This search concerns Al2GaP2N (P3m1): which biaxial strain in the (0001) plane gives a density of 3.351 g/cm³, within 0.006 g/cm³? Each run is a PBEsol calculation in Quantum ESPRESSO. Only the settings -2.25, -1.5, -0.75 and 0 % are available, so the search is limited to these values.

First setting: -0.75 %. Result: 3.314 g/cm³.

The value so far is too low. Since stretching a crystal usually lowers its density, we move to -1.5 %, which gives 3.353 g/cm³.

This meets the target of 3.351 g/cm³ within the tolerance. The search is complete.

The runs, interpolated, would give exactly 3.351 g/cm³ at about -1.462 %.